This entry searches 10 sheets that contain sulfur for an electron affinity of 6.4 eV, allowing a deviation of 0.1 eV. Each candidate is calculated separately with rSCAN in VASP 6.6.1. The crystal structures had previously been relaxed with PBE+D3(BJ), and these calculations were made on the relaxed structures.

Earlier calculations provide the band gap for every candidate. These values are given in the following table.

```
candidate	form	band gap (eV)
ZrSnS4	2 layers	0.505
GaInSeS	single layer	1.766
MoS2	turned 180°, S over S	1.641
SnS2	2 layers	1.744
WSeS	2 layers	1.179
ZrS2	turned 180°, S over Zr	1.331
GaS	turned 180°, S over S	2.550
Sn2Se3S	2 layers	0.988
In2SeS	2 layers	1.604
PtSnS4	3 layers	1.093
```

The choice follows a trend seen in earlier results for sheets that contain sulfur, in which a larger band gap mostly goes with a smaller electron affinity.

For GaInSeS, the first candidate, the calculation yields 4.4 eV.

A smaller band gap is called for, as the last value was too low. For ZrSnS4, with a band gap of 0.505 eV, the calculation gives 6.4 eV.

This crystal therefore meets the requirement, and the search ends.